**The minimum direct gap of YInN2 (C2/m) as a function of strain along [100] under uniaxial stress: locating the target**

This part of the work searches over strain along [100] under uniaxial stress for YInN2 (C2/m) until its minimum direct gap matches 0.63 eV to within 0.01 eV, using PBE calculations in SIESTA. Before these calculations, we relaxed all structures with PBEsol. For now, the set of settings we can run is limited to -2, -1, 0, +1 and +2 %.

At +1 %, the starting point, the result is 0.58 eV. That is too low, and one run doesn't tell us which way to go, so we tried -1 % next. It gives 0.66 eV. The linear estimate from the two most recent runs is about -0.2 %, so we went to the nearest available setting, 0 %. That gives 0.63 eV. This meets the target of 0.63 eV within the tolerance, and the search is finished.